AlP (zinc blende): setting the maximum zone-centre phonon frequency without LO shift by pressure

The question is which pressure brings the maximum zone-centre phonon frequency without LO shift of AlP (zinc blende) to 463.1 cm⁻¹, within 2.0 cm⁻¹. Calculations with r2SCAN+D3(BJ) in the unnamed plane-wave code answer it. The set of possible settings is limited to 0, 1.5, 3 and 6 GPa.

First setting: 0 GPa. Result: 445.7 cm⁻¹.

The first setting lay at the edge of the range. The resulting value was too low. The search could only continue in one direction. It continued with 3 GPa. The value there is 462.4 cm⁻¹.

This matches the target within the tolerance. The search ends here.